A step-by-step screen of crystals that contain magnesium for a wanted formation energy

Here we search among 16 crystals that contain magnesium for a crystal with a formation energy of −0.60 eV/atom, give or take 0.10 eV/atom. Each candidate is calculated separately with r2SCAN in the unnamed code.

The table below lists the mean nearest-neighbour distance of all candidates, taken from calculations done earlier.

| candidate | mean nearest-neighbour distance (Å) |
|---|---|
| SrMg2AlIn (I4mm) | 2.9387 |
| MgTi2GeO6 (R3) | 1.9375 |
| MgZnH3F (Amm2) | 1.8336 |
| Mg3As2P4 (P-43m) | 2.5225 |
| MgSnAsP (I2_12_12_1) | 2.5573 |
| MgTeH2O5 (C2/c) | 1.5603 |
| Mg2CdSe3 (Cc) | 2.5857 |
| Mg3SeS2 (Imm2) | 2.4706 |
| MgCuPb2O4 (P4/mmm) | 2.0474 |
| Mg2Zr3TiO10 (Cm) | 1.9827 |
| Mg2Sb3AsO12 (Cmm2) | 1.9329 |
| RbMgBi (P4/nmm) | 3.2618 |
| MgCd3Se4 (R-3m) | 2.8082 |
| LaMg7 (P4/mmm) | 3.1491 |
| Mg3Zn3N4 (P2/m) | 1.9648 |
| MgZnSi2Sb2As2 (C2) | 2.4804 |

To choose among the candidates, we rely on earlier results for crystals that contain magnesium. In those, a larger mean nearest-neighbour distance has mostly been accompanied by a higher formation energy. To get started, we calculate Mg2Zr3TiO10 and obtain −3.43 eV/atom. Since the result is too low, the next candidate should have a larger mean nearest-neighbour distance. RbMgBi, at 3.2618 Å, gives −0.62 eV/atom. So this is the crystal we were looking for, with a result close enough to −0.60 eV/atom. The search took two runs.